To find the pressure that brings the lattice parameter c of GaIn2As2P (Immm) to 11.532 Å (tolerance 0.009 Å), we ran a series of PBEsol calculations in VASP. Only the settings 0, 1, 2 and 4 GPa are accessible in the present set of runs.

The first run, at 0 GPa, gives 11.626 Å.

At this stage the result was too high. It is known that pressure usually shortens the lattice parameters, so 1 GPa was chosen next, giving 11.578 Å.

From a straight line through the two most recent points, the target lies at roughly 2.0 GPa. At 2 GPa, the closest setting available, we obtain 11.534 Å.

This lies within the tolerance, and the search for 11.532 Å ended after three runs.